I want to find which of the 11 crystals of space group R3m reaches an elastic constant C33 of 67.7 GPa, within 4.0 GPa. To answer this I calculate one candidate at a time with SevenNet-l3i5 in SevenNet 0.13.0.

For each candidate, the mean nearest-neighbour distance is known from earlier calculations:

| candidate | mean nearest-neighbour distance (Å) |
|---|---|
| CdCuO2 | 2.05 |
| GePb2C | 2.52 |
| Ga5As2P3 | 2.40 |
| Zn3CdSe3S | 2.45 |
| Li4Mg2GaAu | 2.80 |
| CoCuSi2As2 | 2.39 |
| Mn2ZnCdTe4 | 2.73 |
| In5BiSb4 | 2.89 |
| ZrTi2Cr2N5 | 2.12 |
| MgZn4S5 | 2.37 |
| MgHgS2 | 2.51 |

Earlier results for crystals of space group R3m show that those with a larger mean nearest-neighbour distance mostly have a lower elastic constant C33. This relation guides the choice among the candidates.

Starting with Li4Mg2GaAu, I obtain an elastic constant C33 of 59.0 GPa. The value lies below the target, which points to a smaller mean nearest-neighbour distance. The next candidate is Mn2ZnCdTe4, with 2.73 Å, and it yields 68.7 GPa. This crystal meets the criterion, so I stopped after two runs.